Here I determine, with PET-OMAD-S calculations in UPET, the biaxial strain in the (001) plane at which TiTaSi4 (P2_1/m) has a mean nearest-neighbour distance of 2.4931 Å within 0.0006 Å. Only the settings -1, -0.5, 0, +0.5 and +1 % can be calculated here.

The first run, at 0 %, gives 2.4960 Å. The last result was too high. Since stretching a crystal usually moves its atoms apart, the target lies toward −0.5 %, and that run gave 2.4929 Å. That is close enough to the target of 2.4931 Å, and the search ends here.